Screening crystals of space group R3 that contain oxygen for a target minimum direct gap

Suppose a minimum direct gap of 5.0 eV is required, within 0.1 eV. Which of 14 crystals of space group R3 that contain oxygen provides it? We calculate candidates one at a time, using VASP 6.6.1 with r2SCAN. Structural relaxation was not part of these runs: it had been done before with PBE.

We start from the mean atomic mass, which is known for all candidates:

\begin{tabular}{lr}
\hline
candidate & mean atomic mass (u) \\
\hline
ScGa3O6 & 35.01 \\
Mg2HfGeO6 & 39.57 \\
Mg2TiSiO6 & 22.06 \\
Li2TaSbO6 & 41.26 \\
Mg2TiGeO6 & 26.51 \\
Lu3GaO6 & 69.06 \\
KNaSb2O6 & 40.16 \\
Ga2InBiO6 & 55.92 \\
HfZn2SnO6 & 52.40 \\
GaBi3O6 & 79.27 \\
Mg2ZrSiO6 & 26.39 \\
Y2ScAlO6 & 34.57 \\
Na3PH6O7 & 12.82 \\
Mg2HfSiO6 & 35.12 \\
\hline
\end{tabular}

Among crystals of space group R3 that contain oxygen, earlier results show that the minimum direct gap is mostly smaller where the mean atomic mass is higher. This rule guides the search. A first calculation on KNaSb2O6 returns 3.2 eV. As the value falls short of the target, the next candidate should have a lower mean atomic mass. This is Na3PH6O7, at 12.82 u, which gives 5.4 eV. Drawing a straight line through the last two points suggests a mean atomic mass of roughly 17.79 u. We take Mg2TiSiO6, with 22.06 u, and obtain 3.9 eV. Here the search ends without a result. By the rule that guided it and the outcome of the three runs, the wanted mean atomic mass lies between 12.82 u and 22.06 u. Since none of the untried candidates falls in that interval, there is nothing left to compute. The closest value obtained was 5.4 eV, for Na3PH6O7.